I look for a density of states near the Fermi level of 0.9 states/eV per atom, within 0.1 states/eV per atom, among 10 crystals that contain aluminium. The calculations are done with PBE in Quantum ESPRESSO, one crystal at a time. For each candidate the mean nearest-neighbour distance is already available from earlier calculations. I list them here.

| candidate | mean nearest-neighbour distance (Å) |
|---|---|
| Al2Ni (Immm) | 2.55 |
| LiY2Al (Heusler) | 3.16 |
| Zr2Al3Tl3 (P-4m2) | 3.04 |
| BaAlSi (P-6m2) | 2.86 |
| AlIn4As2N3 (R3m) | 2.24 |
| AlAs (P6_3/mmc) | 2.47 |
| Nb2AlCo (F-43m) | 2.72 |
| Sc2Al (P6_3/mmc) | 2.91 |
| AlWN2 (P6_3/mmc) | 2.08 |
| LuAl3 (Cu3Au type) | 2.96 |

I rely on a pattern seen earlier for crystals that contain aluminium: those with a larger mean nearest-neighbour distance mostly show a higher density of states near the Fermi level.

My first choice is Zr2Al3Tl3, with a result of 0.5 states/eV per atom. Too low, then. I move to LiY2Al, whose mean nearest-neighbour distance is larger at 3.16 Å, and get 0.8 states/eV per atom. This is close enough to the target of 0.9 states/eV per atom, so I stop here with this crystal after two runs.